At which pressure does the lattice parameter a of WTeS (R3m) come to 3.306 Å, within 0.002 Å? This is answered with calculations using PBE+D3(BJ) in VASP. At settings other than 0, 1, 2 and 4 GPa, no runs could be done.

The search begins at 0 GPa, and the result there is 3.327 Å.

Up to this point the value was too high. It is known that pressure usually shortens the lattice parameters, so the search moved to 2 GPa and obtained 3.306 Å.

The difference from the target is within the tolerance, and the search was complete after two runs.